The volume per atom of Al4SbAs2P (Pmm2) should come to 23.66 Å³, within 0.01 Å³. The strain along [001] under uniaxial stress that achieves this is sought with PBEsol in VASP 6.6.1. Runs are possible only at -1, -0.5, 0, +0.5 and +1 %.

Run one: −0.5 %, giving 23.69 Å³. The value so far is too high. Since stretching a crystal usually gives it more volume, the next setting is −1 %. It gives 23.66 Å³. Here the search ends, since the result is within the tolerance.